The question here is at which biaxial strain in the (10-10) plane the band gap of Si3N4 (P6_3/m) reaches 3.87 eV, within 0.03 eV, and we answer it with PBE calculations in VASP. We're limited here, because the only settings available for a run are -2, -1, 0, +1 and +2 %.

We start at +1 %, which gives 4.05 eV.

That is too high, and from a single run we can't tell which way to move, so the second run goes at +2 %. It gives 3.86 eV.

That result is within the tolerance, and the search ends.